# Picking a crystal by its maximum atomic spin moment from crystals of space group R-3m

We look for a maximum atomic spin moment of 3.56 μB, within 0.10 μB, among 8 crystals of space group R-3m, calculating one candidate at a time with optB88-vdW in SIESTA 5.4.2.

From earlier calculations we already know the volume per atom for each candidate:

| candidate | volume per atom (Å³) |
|---|---|
| CuCl2 | 20.066 |
| MnBi2S4 | 24.068 |
| MnBi2Te4 | 32.908 |
| Zr2FePd3 | 16.901 |
| CrMoN2 | 9.653 |
| Zr2FeNi3 | 13.881 |
| MnBi2Se4 | 27.252 |
| FeCl2 | 20.973 |

In earlier results for crystals of space group R-3m, the maximum atomic spin moment mostly rises with the volume per atom, so a larger volume per atom points to a larger maximum atomic spin moment. This guides our choice.

The calculation for MnBi2Te4, the first candidate, gives 4.36 μB. This lies above the target. A crystal with a smaller volume per atom comes next, namely MnBi2Se4 (27.252 Å³), and the result is 4.42 μB. The result for MnBi2Se4 moved away from the target, against the rule of thumb, so volume per atom is not all that counts. We continue the search. To come down, we choose FeCl2, whose volume per atom is smaller, at 20.973 Å³. Its result is 3.57 μB. That matches 3.56 μB closely enough, and we have found our crystal.